Here we look for the pressure at which the density of HfTiS2O2 (Cmmm) equals 6.301 g/cm³, within 0.030 g/cm³, based on PBEsol calculations in Quantum ESPRESSO. Runs are available only at the following settings: 0, 4, 8, 12 and 16 GPa.

The search starts at 16 GPa, which gives 6.428 g/cm³.

The value so far is too high. Since pressure raises the density, the next setting to try is 12 GPa, and it gives 6.306 g/cm³.

This result is close enough to the target of 6.301 g/cm³, and the search stops after two runs.